Using DD-RSH-CAM in VASP 6.6.1, we look for the biaxial strain in the (100) plane that brings the band gap of BeO (P4_2/mnm) to 11.41 eV, within 0.03 eV. The structures used here come from an earlier relaxation with HSE06, not with the method of the present calculations. Keep in mind that the settings are fixed in advance. Only 0, +1, +2 and +3 % can be used.

The search begins with a run at +3 %, which gives 10.91 eV.

The first run used a setting at one end of the range, and its value came out too low. Only settings on one side remain, so the next run uses +1 %. It gives 11.25 eV.

A straight line through the last two runs reaches the target at about +0.1 %. The nearest available setting is 0 %, which gives 11.42 eV.

That is close enough to 11.41 eV, and no further runs are needed.